The question is at which share of Hg replaced by Mg the mean nearest-neighbour distance of HgTe (zinc blende) reaches 2.7960 Å, within 0.0020 Å. We answer it with HSE06 calculations in VASP 6.6.1. Only 0, 25, 50, 75 and 100 % are possible settings for a run here.

At 50 % the result is 2.8082 Å. This is above the target, and one run is not enough to know which way to move. At 75 % the result is 2.8015 Å. Fit a straight line to the last two results and the target lands at roughly 96 %. At 100 %, the nearest setting, we get 2.7966 Å. That is within the tolerance, so the search stops here.

For reference, the table collects all runs from above in the order they were carried out.

```
share replaced (%)  mean nearest-neighbour distance (Å)
50                                               2.8082
75                                               2.8015
100                                              2.7966
```